## Screening crystals that contain scandium for a wanted maximum zone-centre phonon frequency without LO shift

The task is to pick, from 17 crystals that contain scandium, a crystal whose maximum zone-centre phonon frequency without LO shift is 203.98 cm⁻¹, within 20.00 cm⁻¹. The maximum zone-centre phonon frequency without LO shift is computed with optB88-vdW in CP2K, one candidate after another.

The mean nearest-neighbour distance values below come from earlier calculations, one for each candidate.

| candidate | structure | mean nearest-neighbour distance (Å) |
|---|---|---|
| ScAu | CsCl type | 2.93 |
| YSc2AlN4 | Pmmm | 2.19 |
| ScAl | CsCl type | 2.92 |
| YSc2InN4 | I-4m2 | 2.26 |
| CuScO2 | R-3m | 1.92 |
| CaLa2Sc | P-3m1 | 3.50 |
| YSc2InN4 | Pmmm | 2.32 |
| YScAlN3 | P3m1 | 2.23 |
| ScInN2 | P3m1 | 2.13 |
| Sc2GeTe4 | I-4m2 | 2.91 |
| ScPbAsI2 | P-6m2 | 3.02 |
| KScI2N2 | P4/mbm | 2.33 |
| ScAg | CsCl type | 2.97 |
| Sc2AgAu | Heusler | 2.94 |
| Sc6TeSe5 | P3m1 | 2.73 |
| ScBi | rock salt | 3.02 |
| Cs2ScAgCl6 | Fm-3m | 2.76 |

In crystals that contain scandium, the mean nearest-neighbour distance and maximum zone-centre phonon frequency without LO shift have tended to move in opposite directions in earlier results: a larger mean nearest-neighbour distance mostly means a lower maximum zone-centre phonon frequency without LO shift. That guides the search. I started with ScAu, whose maximum zone-centre phonon frequency without LO shift comes out as 139.07 cm⁻¹. Since the result is too low, I moved to a crystal with a smaller mean nearest-neighbour distance, namely Sc2GeTe4 (2.91 Å), which gives 211.81 cm⁻¹. This crystal matches the target within tolerance, which ends the search.